### On the strain along [110] under uniaxial stress required for a given minimum direct gap of ZrO2 (P4_2/nmc)

Calculations with G0W0@PBE, performed in VASP 6.6.1, are used to determine the strain along [110] under uniaxial stress at which ZrO2 (P4_2/nmc) attains a minimum direct gap of 5.659 eV, to within 0.004 eV. The structures used here are those obtained from a previous relaxation with PBEsol. The set of settings at which calculations were possible is limited to -2.25, -1.5, -0.75 and 0 %.

The first calculation, at 0 %, gives 5.680 eV. A value that is too high at an extreme setting leaves only one direction open. Accordingly, −1.5 % was examined next, and it gave 5.633 eV. A linear estimate from the last two runs places the target near −0.67 %. The closest setting that can be used is −0.75 %, and there the value is 5.661 eV. This lies within the tolerance around the target of 5.659 eV, and the search ends after three runs.